This section identifies which of 9 crystals that contain selenium has a minimum direct gap of 0.61 eV, within 0.06 eV. We calculated candidates one by one with PBE in GPAW 26.7.0. All structures were first relaxed with PBEsol. The mean atomic mass of each candidate is known and given in the table.

```
candidate   structure  mean atomic mass (u)
MgCd2Se3         Imm2                    81
ZnBeSe2           R3m                    58
Sb3Se4Br         C2/m                    95
Cd2TeSe          P3m1                   108
TiAg4Se2S2    P-42_1m                    78
TaCu3Se3S         R3m                    80
MgCd5Se3S3         Pm                    77
Zr3HfSe8        I-42m                    90
MgHgSe2            Pm                    96
```

We guided the choice by a trend seen in earlier results for crystals that contain selenium. Those with a higher mean atomic mass mostly show a smaller minimum direct gap.

The first calculation, for TiAg4Se2S2, gives 1.55 eV. To lower the result, we chose MgHgSe2, whose mean atomic mass is higher (96 u). This gives 0.59 eV. The result lies within the tolerance. This crystal is the one sought for a target of 0.61 eV, found after two runs.